# Identification of a crystal with a given ionisation energy among films with (11-20) faces

One of 10 films with (11-20) faces is to be identified whose ionisation energy comes to 5.44 eV, within 0.04 eV. The candidates are calculated in turn with LDA in GPAW 26.7.0. Structural relaxation preceded the calculations and was carried out with PBEsol.

Values of the band gap are available for every candidate from prior calculations. They are given in the table.

| candidate | crystal structure | film | band gap (eV) |
|---|---|---|---|
| NaInSe2(11-20) | R-3m | 4.0 Å | 2.20 |
| MgZnO2(11-20) | P3m1 | 4.9 Å | 2.18 |
| AlGaAsN(11-20) | R3m | 5.3 Å | 0.52 |
| Pb2SeS(11-20) | R-3m | 8.5 Å | 1.06 |
| Al2InAsP2(11-20) | P3m1 | 8.0 Å | 1.29 |
| Al2GaAs3(11-20) | P3m1 | 8.0 Å | 1.05 |
| MgZn3Se2S2(11-20) | P3m1 | 9.8 Å | 2.13 |
| GaAlSb2(11-20) | R3m | 4.3 Å | 1.20 |
| HgCdTe2(11-20) | P3m1 | 4.6 Å | 1.85 |
| ZnCdTe2(11-20) | R3m | 4.4 Å | 2.28 |

For films with (11-20) faces, previous calculations indicate that the ionisation energy is mostly higher where the band gap is larger. The candidates are selected on this basis. Starting with MgZn3Se2S2(11-20), one obtains 6.04 eV. The value lies above the target. Choosing a smaller band gap, the next candidate is Al2InAsP2(11-20) at 1.29 eV, giving 5.57 eV. A linear estimate from the last two results puts the target near a band gap of 1.06 eV. The closest remaining candidate is Pb2SeS(11-20), with 1.06 eV, which yields 4.72 eV. A straight line through the last two results places the target at a band gap of about 1.25 eV. Of the remaining candidates, GaAlSb2(11-20) comes nearest (1.20 eV), and it gives 5.00 eV. The four runs made did not yield the wanted crystal. Its band gap is expected to lie between 1.20 eV and 1.29 eV, an estimate based on the results so far and on the rule that directed the search. Every untried candidate lies outside this interval. The closest value obtained was 5.57 eV, for Al2InAsP2(11-20).